Determination of the pressure giving a set density for AlN (wurtzite)

Task: find the pressure at which AlN (wurtzite) has a density of 3.264 g/cm³ (tolerance 0.008 g/cm³). Method: PBEsol, in Quantum ESPRESSO. Restriction: the setting is limited to 0, 2.5, 5 and 10 GPa.

The first run is at 0 GPa and gives 3.248 g/cm³. The value so far is too low. Since pressure raises the density, the next setting is 2.5 GPa, on the side this indicates. It gives 3.287 g/cm³. No setting meets the target. The neighbouring settings 0 GPa and 2.5 GPa give results on either side of 3.264 g/cm³, but neither lies within the tolerance. The closer is 0 GPa, with 3.248 g/cm³. Linear interpolation between the two results reaches the target at about 1.0 GPa.